The aim is to find the biaxial strain in the (001) plane at which Nb2CN (P4/mmm) has a Fermi velocity of 7.978 ×10⁵ m/s (tolerance 0.004 ×10⁵ m/s). Calculations were run with PBEsol in GPAW. The available settings are limited to -1, -0.5, 0, +0.5 and +1 %.

Run 1 is at -0.5 % and gives 7.951 ×10⁵ m/s.

The value is below the target. With only one point the direction is unclear, so +0.5 % is tried next, giving 8.013 ×10⁵ m/s.

The last two runs, joined by a straight line, point to about -0.06 %. Taking the nearest available setting, 0 %, gives 7.977 ×10⁵ m/s.

The value is accepted, being within the tolerance, and the search ends.